The objective is a volume per atom of 25.30 Å³ for Ga2In2SbAs2P (Pmm2), to within 0.01 Å³, by adjusting the strain along [001] under uniaxial stress. Each run is a PBEsol+D3(BJ) calculation in GPAW. Only the following settings can be evaluated: -1.6, -0.8, 0, +0.8 and +1.6 %.

The starting point is -1.6 %. The result there is 25.24 Å³. The value so far is too low. Since stretching a crystal usually gives it more volume, the next run uses -0.8 %, which gives 25.30 Å³. This satisfies the tolerance, and the search is concluded.